### Exercise: screening crystals that contain tellurium for a chosen transverse speed of sound

Using bond-order in LAMMPS 22 Jul 2025, I calculate the transverse speed of sound of 15 crystals that contain tellurium one by one until one comes to 1.418 km/s, within 0.009 km/s.

I list the known mean atomic mass for each candidate here.

| candidate | structure | mean atomic mass (u) |
|---|---|---|
| Zn3CdTe4 | P-43m | 102 |
| ZnCdTe2 | P3m1 | 108 |
| CdTe | P3_121 | 120 |
| ZnCd2Te3 | Cmc2_1 | 112 |
| CdTe | zinc blende | 120 |
| Cd2TeSe | R3m | 108 |
| Zn4CdTe5 | R3m | 101 |
| CdTe | wurtzite | 120 |
| ZnTe | zinc blende | 96 |
| ZnCdTe2 | P-4m2 | 108 |
| ZnCd4Te5 | Imm2 | 115 |
| Cd6TeSe5 | R3 | 100 |
| Cd5Te4Se | R3m | 115 |
| ZnCd2Te3 | Cm | 112 |
| Cd2TeSe | P-4m2 | 108 |

To pick candidates, I rely on what earlier results show for crystals that contain tellurium: those with a higher mean atomic mass mostly have a lower transverse speed of sound.

The first candidate is Cd5Te4Se, and its transverse speed of sound comes out as 1.694 km/s. Since the value is too high, I move to CdTe (P3_121), whose mean atomic mass is higher at 120 u. The result is 1.424 km/s. CdTe (P3_121) meets the target with 1.424 km/s, after two runs.